The question here is at which biaxial strain in the (001) plane the strain normal to the plane of Cs2PtCl6 (Fm-3m) reaches -0.66 %, within 0.10 %. Calculations with PBEsol in SIESTA are used to answer it. Within this work, runs are possible at -1.5, -0.75, +0.75 and +1.5 % and at no other settings.

A first run is made at +1.5 % and gives -1.39 %. It is known that a crystal that is stretched in a plane usually gets thinner across it. With the present value too low, the next run therefore uses -0.75 %, which yields 0.61 %. The last two runs, joined by a straight line, place the target at about +0.68 %. At +0.75 %, the nearest setting to that, the result is -0.62 %. With this value inside the tolerance, the search is complete after three runs.

For reference, every run discussed in this section is collected in the following table in chronological order.

| strain (%) | normal strain (%) |
|---|---|
| 1.5 | -1.39 |
| -0.75 | 0.61 |
| 0.75 | -0.62 |